We searched 10 crystals that contain cobalt for one with a longitudinal speed of sound of 6.9 km/s, within 0.1 km/s. Each candidate was calculated in turn with MACE-MPA-0 in MACE. The known mean atomic mass of every candidate is listed below.

| candidate | structure | mean atomic mass (u) |
|---|---|---|
| ZnCoTe2 | P3m1 | 94.88 |
| Co2NiRuSi8 | Cm | 41.86 |
| CdCoO2 | P4/mmm | 50.84 |
| Ti4Co7Si6 | Im-3m | 45.44 |
| Co3Pd2PtSi3 | Amm2 | 74.33 |
| MnCo2B | Pnma | 45.90 |
| CoCu2Ag | Pmmm | 73.47 |
| Co2NiCu | P4/mmm | 60.03 |
| CoRu3Si2Ge2 | Pm | 70.45 |
| CoNiB | Fmmm | 42.81 |

For crystals that contain cobalt, earlier results show that the longitudinal speed of sound is mostly lower where the mean atomic mass is higher. The search made use of this.

The first calculation, for Co2NiCu, gives 5.9 km/s. To raise the result, we chose MnCo2B, whose mean atomic mass is lower (45.90 u). This gives 6.3 km/s. The result falls short of the target. CoNiB, with its lower mean atomic mass of 42.81 u, gives 6.9 km/s. Its value matches 6.9 km/s within the tolerance, so this crystal is the one we looked for.